## Finding the biaxial strain in the (110) plane that gives SrF2 (fluorite) a chosen volume per atom

At what biaxial strain in the (110) plane does the volume per atom of SrF2 (fluorite) reach 16.16 Å³, to within 0.01 Å³? We answer this with PBEsol calculations in VASP 6.6.1. Since calculations could be done at -0.5, 0, +0.5 and +1 % only, the question must be answered among these values.

At 0 %, the starting point, the result is 15.99 Å³.

At present the result is too low. We know that stretching a crystal usually gives it more volume, and this points towards +0.5 %. That setting gives 16.08 Å³.

A linear estimate based on the last two results gives about +0.94 %. The closest setting available is +1 %, and there the result is 16.17 Å³.

This lies within the tolerance, so 16.16 Å³ counts as reached after three runs in total.